This part searches for a value of the pressure that brings the change in volume per atom of SnSe2 (CdI2 type) to −5.08 %. Results within 0.40 % count as a match. The method is PBE+D3(BJ), and the program is GPAW 26.7.0. We were limited to runs at 2, 4, 6 and 8 GPa.

At 6 GPa, the first run gives −11.82 %.

So far the value is too low. A single run cannot show the direction. The next run is at 8 GPa. It gives −13.93 %.

The direction of the last step was wrong. A run on the other side, at 4 GPa, gives −8.57 %.

The last two runs define a straight line. This line reaches the target at roughly 1.4 GPa. The run at the nearest setting, 2 GPa, gives −5.14 %.

This is within the tolerance. The search is complete.

Here are all the runs in the order they were carried out.

| pressure (GPa) | change in volume (%) |
|---|---|
| 6 | −11.82 |
| 8 | −13.93 |
| 4 | −8.57 |
| 2 | −5.14 |